Among 10 crystals that contain arsenic, one with a bulk modulus within 0.30 GPa of 84.08 GPa is sought. Calculations are performed with GFN1-xTB in tblite for a single candidate at a time. The candidates and their volume per atom, as known from earlier calculations, are given in the table below.

\begin{tabular}{lrr}
\hline
candidate & structure & volume per atom (Å³) \\
\hline
Al2Ga3As2P3 & R3m & 22.4 \\
Al2AsP & P-6m2 & 17.0 \\
Ga6SbAsP4 & Cm & 23.7 \\
Al2Ga4As5P & C222 & 22.9 \\
Al2GaAs3 & Cc & 22.4 \\
In3AsP2 & P3m1 & 27.0 \\
GaInAs2 & P3m1 & 25.2 \\
Al2AsP & F-43m & 21.4 \\
AlGa2AsP2 & I-4m2 & 22.5 \\
Al5As3P2 & R3m & 21.5 \\
\hline
\end{tabular}

In earlier results for crystals that contain arsenic, the crystals with a larger volume per atom mostly have a lower bulk modulus. The search makes use of this.

1. The first calculation, for AlGa2AsP2, gives 65.26 GPa.
2. This is too low, so a crystal with a smaller volume per atom is taken next. The choice is Al2AsP (P-6m2), with a volume per atom of 17.0 Å³, and it gives 84.21 GPa.

It is thus the crystal that was sought, and the search ends here.